### A prescribed mean nearest-neighbour distance for Al3GaSb4 (P-43m) and the share of Sb replaced by As required to reach it

It is asked at which share of Sb replaced by As the mean nearest-neighbour distance of Al3GaSb4 (P-43m) reaches 2.67 Å, within 0.01 Å. The question is answered by calculations with PET-MAD-S 1.6 in UPET. The settings open to calculation are restricted to 0, 25, 50, 75 and 100 %.

A first calculation is made at 50 %, giving 2.53 Å. The result lies below the target, and one run does not indicate the direction of change. A second run is therefore made at 100 %, giving 2.46 Å. The direction of the last step must be reversed, and the run at 0 %, on the other side, gives 2.67 Å. The tolerance is thereby met, and no further runs are needed.